I want to know at what biaxial strain in the (001) plane the density of MgNi3C (Pm-3m) comes to 6.25 g/cm³, within 0.01 g/cm³, and I determine this from PBE calculations run in VASP. My runs are limited to -1, 0, +1 and +2 %.

A first calculation at 0 % yields 6.33 g/cm³. It is known that stretching a crystal usually lowers its density. The value I have is too high, so I stepped to +1 % on the appropriate side and obtained 6.24 g/cm³. This is close enough to the target of 6.25 g/cm³, and the search ends after two runs. An interpolation between the runs puts the exact value of 6.25 g/cm³ at about +0.89 %.